Among 10 crystals of space group P4mm, we look for one whose Young's modulus comes to 71.73 GPa, allowing 10.00 GPa. The Young's modulus is obtained with PET-OMat-S in UPET 0.3.1, candidate by candidate. For every candidate the mean nearest-neighbour distance is already known from earlier calculations. The table below collects these values.

| candidate | mean nearest-neighbour distance (Å) |
|---|---|
| GaCoAgAu | 2.61 |
| TaNbCr2N2 | 2.09 |
| Zr2TaWN2 | 2.24 |
| HfTaNb2N4 | 2.22 |
| Al3NiAgIr | 2.58 |
| CuAgIrRu | 2.66 |
| Nb2CrMoN2 | 2.12 |
| CoNi2Cu4Pt | 2.47 |
| Gd2AlCo2As | 2.60 |
| Nb2Cr2CN | 2.04 |

For crystals of space group P4mm, earlier results link a larger mean nearest-neighbour distance to a lower Young's modulus in most cases. The choice of the next candidate follows this rule.

We begin with Nb2Cr2CN, which gives 345.64 GPa. Above the target as it is, this result calls for a crystal with a larger mean nearest-neighbour distance. The choice falls on Gd2AlCo2As, with 2.60 Å, which gives 81.59 GPa. Here the target of 71.73 GPa is met, and the crystal in question has been found after two runs.